# Choice of share of In replaced by Tl to reach a specified mean nearest-neighbour distance for In4CdAs4Se (R3m)

Using MACE with MACE-MPA-0+D3(BJ), a series of runs is made to locate the share of In replaced by Tl at which the mean nearest-neighbour distance of In4CdAs4Se (R3m) matches 2.6600 Å to within 0.0010 Å. The available runs are restricted to 0, 25, 50 and 75 %.

The search begins at 25 %, where the value is 2.6407 Å. This is below the target, and a single run does not show which way to move, so a second run is made at 0 %. It gives 2.6368 Å. The last step went the wrong way, so the next run is at 50 %, on the other side. It gives 2.6572 Å. Still short of the target, though heading the right way, so the next run goes on to 75 %. The result is 2.6637 Å. The search ends without a match. Settings 50 % and 75 % are neighbours, and their results bracket the target of 2.6600 Å, yet both fall outside the tolerance. Of the two, 50 % comes closest, with 2.6572 Å, and linear interpolation puts the target at roughly 61 %.